The aim of this search is to identify, among 13 crystals of space group C2/m, one whose volume per atom equals 16.698 Å³ to within 0.600 Å³. Each candidate was calculated individually with UPET at the PET-MAD-S 1.6+D3(BJ) level. The candidates and their known mean atomic mass are as follows.

| candidate | mean atomic mass (u) |
|---|---|
| Y2Si2O7 | 31.5 |
| CaC2 | 21.4 |
| AlCl3 | 33.3 |
| Hf3Se2S4 | 91.3 |
| ScGaN2 | 35.7 |
| Zr2Hf3S10 | 69.2 |
| ScAuBr4 | 93.6 |
| Li2LaBiS4 | 61.3 |
| ZrHfPt2Se8 | 107.6 |
| HfSnSe4 | 102.2 |
| Hg6Si2O7 | 91.4 |
| ScAuI4 | 124.9 |
| ScAuCl4 | 64.0 |

Earlier results for crystals of space group C2/m show that those with a higher mean atomic mass mostly have a larger volume per atom, and this trend was used to guide the choice of candidates.

Starting with ScAuI4, the calculated volume per atom is 34.049 Å³. This is too high, so a crystal with a lower mean atomic mass was chosen next: AlCl3, with a mean atomic mass of 33.3 u. It gives 22.081 Å³. Being above the target, this result points to a lower mean atomic mass. CaC2, with 21.4 u, was therefore calculated next and gives 16.202 Å³. Its value matches the target of 16.698 Å³ within the tolerance, so this is the crystal being looked for.